The question here is which of 14 films that contain calcium has a density of states near the Fermi level of 1.67 states/eV per atom, within 0.02 states/eV per atom. The density of states near the Fermi level is calculated one candidate at a time with PBEsol in Quantum ESPRESSO.

For each candidate, the mean nearest-neighbour distance is already known from previous calculations. The values are:

```
candidate          crystal structure                     film  mean nearest-neighbour distance (Å)
CaLi2(100)                    I4/mmm                   13.3 Å                                 3.17
BaCa(110)                  CsCl type                   13.1 Å                                 3.90
CaCo2As2(101)                      –  11 Å, As at the surface                                 2.38
Ba2Ca3Si5(100)                     –  11 Å, Ba at the surface                                 2.73
CaBi2(001)                      Cmcm                    6.8 Å                                 3.24
CaSi(100)                          –  11 Å, Ca at the surface                                 2.72
BaCaSi2(001)                       –   8 Å, Ba at the surface                                 2.73
CaPd2Ge2(100)                 I4/mmm                    8.5 Å                                 2.57
CaGeBP(100)                        –   8 Å, Ge at the surface                                 2.19
Ca3Co6Ge2As4(101)                  –  11 Å, Ge at the surface                                 2.36
CaSi2(11-20)                    R-3m                    3.8 Å                                 2.50
CaYSi2(001)                        –    8 Å, Y at the surface                                 2.73
CaHg(110)                  CsCl type                   10.5 Å                                 3.16
Ca2N(11-20)                     R-3m                    3.6 Å                                 2.18
```

Among films that contain calcium, a larger mean nearest-neighbour distance has mostly gone together with a higher density of states near the Fermi level in earlier results. The search uses this as a guide. The search begins with CaSi(100). Its calculated density of states near the Fermi level is 0.54 states/eV per atom. The result lies below the target. We therefore move to a larger mean nearest-neighbour distance and calculate BaCa(110) (3.90 Å), which yields 1.68 states/eV per atom. This crystal is the one sought, and the search ends with two runs in total.